### Effect of pressure on the density of K2TeOF4 (Cmcm)

This section determines, by PBEsol calculations in CP2K, the pressure for which the density of K2TeOF4 (Cmcm) is 4.874 g/cm³, within 0.080 g/cm³. The admissible settings for a run are limited to 0, 5, 10 and 20 GPa.

At 0 GPa, the first run yields 3.369 g/cm³. At this stage the result was too low. It is known that pressure raises the density. Accordingly, the search moved to 5 GPa, where the calculated value was 4.006 g/cm³. A linear estimate from the last two runs places the target near 11.8 GPa. The closest available setting is 10 GPa, which gives 4.386 g/cm³. A straight line through the last two runs reaches the target at about 16.4 GPa. The nearest available setting, 20 GPa, gives 4.930 g/cm³. This result lies within the tolerance, and the search ended.

A complete list of the runs, in the order in which they were made, is given in the table below.

| pressure (GPa) | density (g/cm³) |
|---|---|
| 0 | 3.369 |
| 5 | 4.006 |
| 10 | 4.386 |
| 20 | 4.930 |